The question here is which share of Al replaced by Sc gives AlN (zinc blende) a transverse speed of sound of 3.53 km/s, within 0.09 km/s, and we settled it with optB86b-vdW calculations in VASP 6.6.1. Calculations are available only at 0, 25, 50, 75 and 100 %, so the answer is limited to these settings.

We started at 75 %, which gives 3.80 km/s. This is too high, and since one run does not show which way to go, we made a second run at 25 %, which gives 4.97 km/s. The value moved away from the target, and the next run was therefore at 100 %, on the opposite side. It gives 3.57 km/s. With this the target of 3.53 km/s is met within the tolerance, and the search is complete.

A complete list of these runs, in the order in which they were made, is given in the table that follows.

```
share replaced (%)  transverse speed of sound (km/s)
75                                              3.80
25                                              4.97
100                                             3.57
```